## Searching over the share of Zn replaced by Mg for a wanted Poisson's ratio of ZnS (zinc blende)

Here we search for the share of Zn replaced by Mg that gives ZnS (zinc blende) a Poisson's ratio of 0.3413, to within 0.0020. The calculations are done with PET-OMAD-S, using UPET. The settings available to us are limited to 0, 25, 50, 75 and 100 %, so the search has to stay within these values.

The first run, at 75 %, gives 0.3531. The value is above the target. With only one result, we do not yet know which direction lowers it, so we try 100 % next and get 0.3567. The value got worse, which means we went in the wrong direction. We next run at 50 %, on the opposite side, and get 0.3417. Because this is within the tolerance, the search is finished after three runs.